## Finding the biaxial strain in the (001) plane that gives Nb6InPb (Pm-3) a chosen volume per atom

We want to find the biaxial strain in the (001) plane at which the volume per atom of Nb6InPb (Pm-3) comes to 17.87 Å³, to within 0.06 Å³, and use PBEsol calculations in GPAW for this purpose. Runs exist for -3, -1.5, 0, +1.5 and +3 % and for no other settings, so the question has to be answered on this grid.

A first calculation at 0 % yields 18.36 Å³. Our current result is too high. We know from physics that stretching a crystal usually gives it more volume. This points to -3 % as the next setting, and the calculation gives 17.83 Å³. With this value inside the tolerance, the search is complete after two runs.